## On the choice of biaxial strain in the (001) plane that gives Si4GeC3 (P-43m) a desired volume per atom

This section follows a search for the biaxial strain in the (001) plane that gives Si4GeC3 (P-43m) a volume per atom of 12.60 Å³, within 0.03 Å³, the volume per atom being calculated with PBE in VASP 6.6.1. At our disposal are runs at the settings -3, -2, -1 and 0 % and at no others, and it is within this set that the answer has to be found.

We begin at 0 %, where the calculation gives 12.85 Å³. It is known that stretching a crystal usually gives it more volume. With the current value too high, this fixes the side on which the search must continue, and the run with -2 % returned 12.53 Å³. With the target bracketed by the runs at -2 % and 0 %, the next setting is -1 %, lying between them. It yields 12.69 Å³. The search ends without a setting that meets the tolerance. The neighbouring settings -2 % and -1 % give results on either side of 12.60 Å³, but neither lies close enough to it. The nearer of the two is -2 %, with 12.53 Å³, and a straight line between the two results reaches 12.60 Å³ at about -1.6 %.